This protocol describes a search through 15 crystals of space group Pmc2_1 for a mean nearest-neighbour distance of 2.011 Å, within 0.060 Å. The candidates are calculated one by one with UPET 0.3.1 at the PET-OMat-S+D3(BJ) level.

The table below lists the mean atomic mass of each candidate, which is already known.

| candidate | mean atomic mass (u) |
|---|---|
| AlInP2 | 50.9 |
| Cd2SeS | 84.0 |
| TeO2 | 53.2 |
| W2TeSe3 | 122.0 |
| GaInN2 | 53.1 |
| H4SeCN2 | 15.4 |
| MgZnO2 | 30.4 |
| H4CSN2 | 9.5 |
| Sn2SeS3 | 68.8 |
| SrH4O3 | 17.5 |
| SrCa2MgSi2 | 41.4 |
| TiCo2MoSi2 | 53.0 |
| W2Se3S | 106.1 |
| W2TeS3 | 98.6 |
| Bi2SeSCl2 | 100.0 |

Among crystals of space group Pmc2_1, a higher mean atomic mass mostly goes with a larger mean nearest-neighbour distance, as earlier results show. We use this to choose which candidate to calculate. We begin with SrH4O3. Result: 1.195 Å. We are below the target and go to a higher mean atomic mass: the calculation for Sn2SeS3, with a mean atomic mass of 68.8 u, yields 2.605 Å. Linear estimate from the last two points: a mean atomic mass of about 47.2 u. The closest remaining candidate is AlInP2, at 50.9 u, and it yields 2.404 Å. Too high. The next candidate should have a lower mean atomic mass, so we take MgZnO2, whose mean atomic mass is 30.4 u. Result: 1.974 Å. The search is complete: this is the crystal we were after, found after four runs.